Which of 10 crystals of three elements has a Debye temperature of 204 K, within 20 K, is determined by calculating the Debye temperature of one candidate at a time with r2SCAN in the unnamed code. For each candidate, the mean nearest-neighbour distance from earlier calculations is given in the following table.

```
candidate         structure  mean nearest-neighbour distance (Å)
NaTaO3     cubic perovskite                                2.136
TiTaSi4                P2/c                                2.533
Li2NbF6               P-31m                                1.992
Ga3AsN2               I-4m2                                2.068
Ga2In5Sb7               R3m                                2.760
Lu4SeS3               Pm-3m                                2.713
TiTaSi4                F222                                2.532
InAu2Sn               P-6m2                                2.830
Li2HfF6               P-31m                                2.006
Y3InN                 Pm-3m                                2.604
```

Within crystals of three elements, earlier results associate a larger mean nearest-neighbour distance mostly with a lower Debye temperature, which guides the choice.

The first calculation, for TiTaSi4 (P2/c), gives 603 K.

As the result lies above the target, Ga2In5Sb7 is chosen next for its larger mean nearest-neighbour distance of 2.760 Å. It yields 211 K.

The value is within the tolerance of the target, so this is the crystal that was looked for, and two runs were needed.